We looked for a crystal among 11 crystals of space group Cmm2 whose effective hole mass is 0.423 mₑ, with a tolerance of 0.070 mₑ. Each candidate was calculated in turn with PBEsol in VASP. The table below lists the band gap of each candidate, taken from earlier calculations.

```
candidate     band gap (eV)
Hf2SiSnO8              2.87
TiSiSn2O8              1.93
Mg2Cd2TeSeS2           1.21
Ti2SiSnO8              1.62
HfGe2SnO8              1.79
Al2Ga2SbAs3            0.38
TaCu3As2I2             0.42
Zr2SiSnO8              2.79
V2MoO8                 0.70
Ta2MoO8                1.26
TaAu3Te2Se2            0.65
```

For crystals of space group Cmm2, a larger band gap usually goes along with a larger effective hole mass, based on earlier results. This helped us choose the next candidate.

We started with Ta2MoO8, which gives 2.395 mₑ.

The result is too high. TaCu3As2I2, with a band gap of 0.42 eV, is a candidate with a smaller band gap, and it gives 0.419 mₑ.

This crystal fits the target of 0.423 mₑ, and the search ends after two runs.